One candidate at a time, the work function of 12 films with (0001) faces is calculated with PBE in GPAW until one lies within 0.06 eV of 3.80 eV.

For each candidate, the mean nearest-neighbour distance is already known from earlier calculations:

| candidate | crystal structure | film | mean nearest-neighbour distance (Å) |
|---|---|---|---|
| Co(0001) | P6_3/mmc | 10.1 Å | 2.4468 |
| Mg7Au3Hg2(0001) | – | 13 Å, Hg at the surface | 2.7776 |
| ZnPd3(0001) | P6_3/mmc | 4.5 Å | 2.6801 |
| FeCo2(0001) | CdI2 type | 18.5 Å | 2.4964 |
| Cu(0001) | hcp | 14.9 Å | 2.5655 |
| Pb(0001) | hcp | 11.9 Å | 3.4399 |
| LiPb(0001) | – | 12 Å, Li at the surface | 3.0674 |
| Ta2NbCo9(0001) | P-3m1 | 12.6 Å | 2.5213 |
| In3Cd(0001) | P6_3/mmc | 10.8 Å | 3.2921 |
| Sc(0001) | hcp | 10.3 Å | 3.1511 |
| Zr(0001) | hcp | 7.8 Å | 3.1101 |
| Sc2Zr3Hf3(0001) | – | 10 Å, Zr at the surface | 3.0095 |

For films with (0001) faces, earlier results point to a link: a larger mean nearest-neighbour distance usually comes with a smaller work function. The search uses this as a guide.

The first candidate is Cu(0001), with a work function of 4.83 eV. With the result too high, Zr(0001) is chosen for its larger mean nearest-neighbour distance of 3.1101 Å. It yields 4.21 eV. This is too high, so a crystal with a larger mean nearest-neighbour distance is next: In3Cd(0001), with 3.2921 Å. It gives 3.82 eV. Its value matches the target of 3.80 eV within the tolerance, so the search ends here.